## Biaxial strain in the (0001) plane needed to reach a target minimum optical phonon frequency in IrSe2 (CdI2 type)

For IrSe2 (CdI2 type), the question is which biaxial strain in the (0001) plane gives a minimum optical phonon frequency of 156.5 cm⁻¹, within 0.9 cm⁻¹. Calculations with PBE+D3(BJ), run in VASP, are used to answer it. Calculations are available only at the following settings: -1.2, 0, +1.2 and +2.4 %.

We begin at 0 %, where the calculation gives 154.6 cm⁻¹. The value is below the target. One run alone does not show the direction, so we try -1.2 % next and obtain 159.0 cm⁻¹. For this case no setting is good enough. The target of 156.5 cm⁻¹ lies between the results for -1.2 % and 0 %, neighbours in the list of settings, and both miss it by more than the tolerance. 0 % comes closest, at 154.6 cm⁻¹, and a straight line through the two results meets the target at about -0.5 %.